Screening crystals of space group P4/mmm for a chosen effective electron mass

The question is which of 10 crystals of space group P4/mmm has an effective electron mass of 0.473 mₑ within 0.009 mₑ. To answer it, we calculate the effective electron mass with PW91 in FLEUR MaX-R8.1, taking the candidates one by one. Before these calculations were made, the crystal structures had been relaxed with a different method, PBEsol.

The table below gives the minimum direct gap of every candidate, taken from earlier calculations.

<table>
<tr><th>candidate</th><th>minimum direct gap (eV)</th></tr>
<tr><td>ZrSnPb2O6</td><td>2.48</td></tr>
<tr><td>BaSrHf2O6</td><td>3.89</td></tr>
<tr><td>YAlN2</td><td>0.53</td></tr>
<tr><td>K2BrCl</td><td>4.85</td></tr>
<tr><td>Ca2ZrHfO6</td><td>3.75</td></tr>
<tr><td>Li5AgSO2</td><td>2.66</td></tr>
<tr><td>Ba2TiPbO6</td><td>1.23</td></tr>
<tr><td>BaNa4S2Br2</td><td>2.31</td></tr>
<tr><td>Sr2ZrSnO6</td><td>3.11</td></tr>
<tr><td>BaNa4S2Cl2</td><td>2.53</td></tr>
</table>

Within crystals of space group P4/mmm, earlier results show that a larger effective electron mass is mostly found together with a larger minimum direct gap, and we let this guide the choice.

Our first choice is BaNa4S2Br2, for which we obtain 0.341 mₑ. As the last result is too low, we pick Sr2ZrSnO6, whose minimum direct gap of 3.11 eV is larger, and find 0.328 mₑ. The result for Sr2ZrSnO6 moved away from the target, against the rule of thumb, so the minimum direct gap is evidently not all that counts. We nevertheless continue the search. To raise the result, a candidate with a larger minimum direct gap is selected: BaSrHf2O6 (3.89 eV), giving 0.472 mₑ. This crystal thus meets the target of 0.473 mₑ within the tolerance, and the search is complete after three runs.